Among 10 crystals of space group P-6m2, we seek one with a bulk modulus of 27 GPa (within 6 GPa). Candidates are calculated singly, with PET-OMat-S in UPET, until one meets this. The table below lists the volume per atom of each candidate, taken from earlier calculations.

| candidate | volume per atom (Å³) |
|---|---|
| Cd2Ni6HgPb3 | 18.18 |
| ZrHf3 | 22.65 |
| Co7Sn4 | 14.71 |
| Ca2SbBr | 38.22 |
| NiCu11 | 11.70 |
| Ti6CrSiC4 | 12.09 |
| LaSc7 | 26.09 |
| Ta2Nb2CrN5 | 10.58 |
| Ni7Sn4 | 14.79 |
| Al2Ni7Si2 | 11.85 |

Since earlier results for crystals of space group P-6m2 show the bulk modulus mostly to be lower when the volume per atom is larger, the candidates are chosen with this in mind.

We start with Ti6CrSiC4. Its bulk modulus is 200 GPa. As the result lies above the target, the next choice is LaSc7, with a larger volume per atom of 26.09 Å³. It gives 47 GPa. Since the value exceeds the target, the next candidate should have a larger volume per atom. This is Ca2SbBr, at 38.22 Å³, which yields 26 GPa. That matches the target, 27 GPa, and the search ends here.